## Searching crystals that contain barium for a target transverse speed of sound

The question here is which of 15 crystals that contain barium has a transverse speed of sound of 2.943 km/s, within 0.070 km/s. We calculate the transverse speed of sound one candidate at a time, with MACE-MPA-0 in MACE 0.3.16.

Each candidate's mean atomic mass is available from the outset and is listed below.

```
candidate,structure,mean atomic mass (u)
Ba2Sc4ZrNbO12,Pm,41.5
Ba2TaRuO6,Fm-3m,65.3
BaZr2SnO6,Cmcm,53.4
Ba4ZnCu2HgO8,I4/mmm,66.9
BaSrHfTiO6,I-4,54.7
Ba2SrZr3O9,Pmm2,52.0
Ba2GeSnO6,P4/mmm,56.2
Ba2I2O,Ibam,108.9
Ba3Zr2TiO9,P-3m1,52.4
BaF2,fluorite,58.4
BaSrRu2O6,Fm-3m,52.3
BaSr2Ta3O9,P4/mmm,66.6
BaZrAl2O6,P2_1/c,37.9
BaSrZrGeO6,F-43m,48.5
BaCaNb2O6,P4mm,45.9
```

In earlier results for crystals that contain barium, the transverse speed of sound was mostly lower where the mean atomic mass was higher. We use that to pick the next candidate. First up is Ba4ZnCu2HgO8. The calculation gives a transverse speed of sound of 2.011 km/s. We need to go up, so we try BaCaNb2O6, whose mean atomic mass of 45.9 u is lower. The calculation gives 3.416 km/s. Drawing a straight line through the two latest results, we expect the target near a mean atomic mass of 53.0 u. The closest remaining candidate is BaZr2SnO6 (53.4 u), which gives 3.547 km/s. This did not go as the rule of thumb suggested: BaZr2SnO6 took us further from the target, so there is more to it than the mean atomic mass. We need to come down, so we try BaSr2Ta3O9, whose mean atomic mass of 66.6 u is higher. The calculation gives 2.975 km/s. That matches 2.943 km/s within the tolerance, so this crystal is the one, found after four runs.